Among 12 crystals that contain chlorine, I looked for one with a band gap of 1.3 eV, within 0.2 eV, calculating one at a time with PBE in FLEUR. Before these calculations, I relaxed the structures with PBEsol.

Each candidate's mean atomic mass was known in advance:

| candidate | mean atomic mass (u) |
|---|---|
| CaCl2 (fluorite) | 36.99 |
| KCl (rock salt) | 37.27 |
| K2WCl6 (Fm-3m) | 52.75 |
| Sr2SbCl (P4/mmm) | 83.11 |
| Ag3Br2Cl (P-6m2) | 86.48 |
| CsRbSnCl6 (F-43m) | 61.09 |
| CsSnBrCl2 (P4/mmm) | 80.48 |
| Ca2AsCl (P3m1) | 47.63 |
| RbKCl2 (R-3m) | 48.87 |
| Cs2SnPbCl6 (P4/mmm) | 80.44 |
| NaSr2AsCl2 (P-6m2) | 57.34 |
| RbLiBrCl (R3m) | 51.94 |

Among crystals that contain chlorine, a higher mean atomic mass has mostly gone with a smaller band gap in earlier results. That steered which candidate I picked next. I started with CsSnBrCl2, which gave 0.3 eV. That is too low, so the next candidate needed a lower mean atomic mass: Cs2SnPbCl6, with 80.44 u. It gave 1.2 eV. That puts it within the tolerance, so I stopped the search with this crystal.